A target band gap among crystals of space group P2

The aim is to find, among 8 crystals of space group P2, one with a band gap of 3.507 eV, within 0.200 eV. Candidates are calculated one by one with PBEsol in GPAW.

Each candidate's mean nearest-neighbour distance is already known from earlier calculations, as listed below.

\begin{tabular}{lr}
\hline
candidate & mean nearest-neighbour distance (Å) \\
\hline
MgHfTa2O8 & 1.96 \\
In7Cu2Ag2Au & 2.77 \\
HfTiMo2Si8 & 2.53 \\
MgTiTa2O8 & 1.93 \\
Y2TaNbO8 & 1.97 \\
GeSn & 2.78 \\
ZrVMoSi6 & 2.52 \\
MgZrTa2O8 & 1.96 \\
\hline
\end{tabular}

Earlier results for crystals of space group P2 suggest that a larger mean nearest-neighbour distance usually comes with a smaller band gap. The search uses this.

Starting with GeSn gives 0.000 eV. Too low. Next comes Y2TaNbO8, with a smaller mean nearest-neighbour distance of 1.97 Å. Result: 3.541 eV. This crystal meets the target of 3.507 eV, and the search ends after two runs.